Target: a volume per atom of 28.728 Å³ for GaSb (zinc blende), to within 0.020 Å³, by varying the strain along [001] under uniaxial stress. Calculations were done with PBEsol in Quantum ESPRESSO 7.5. Only 0, +1, +2 and +3 % can be used as settings for the runs.

At 0 % the result is 28.485 Å³. So far the result is too low, and stretching a crystal usually gives it more volume. That points to +1 %, which gives 28.629 Å³. A straight line through the last two runs reaches the target at about +1.7 %. The nearest available setting is +2 %, which gives 28.727 Å³. That is within the tolerance of the target, so the search stops here.